# Screening crystals that contain tantalum by density of states near the Fermi level

This section searches 11 crystals that contain tantalum for a density of states near the Fermi level of 0.226 states/eV per atom within 0.020 states/eV per atom. Each candidate is calculated in turn with PBEsol in GPAW 26.7.0. The following table shows the mean nearest-neighbour distance of each candidate, taken from earlier calculations.

\begin{tabular}{lr}
\hline
candidate & mean nearest-neighbour distance (Å) \\
\hline
Ta2Nb2Mo2C3 (C2/m) & 2.1371 \\
TaWSiC (C2/m) & 2.2542 \\
Li2TaNbSe6 (P4/m) & 2.5910 \\
TaNbIr2 (P4/mmm) & 2.7809 \\
HfTaV2Si4 (Pmmm) & 2.5346 \\
Ta2Nb (P-3m1) & 2.8215 \\
HfTaNb2C4 (C2/m) & 2.2262 \\
TaO2 (I4\_1/amd) & 2.0071 \\
HfTaO4 (P4/mmm) & 2.1535 \\
Li2Ta (Cmmm) & 2.6861 \\
TaNbC (P3m1) & 2.1785 \\
\hline
\end{tabular}

The choice follows a trend from earlier results for crystals that contain tantalum: where the mean nearest-neighbour distance is larger, the density of states near the Fermi level is mostly higher as well.

Our first calculation, for Ta2Nb, gives a density of states near the Fermi level of 1.298 states/eV per atom. We continue with TaO2, whose mean nearest-neighbour distance is smaller at 2.0071 Å, because the last result is too high. This yields 0.225 states/eV per atom. This crystal is the one the search looks for, so it ends here.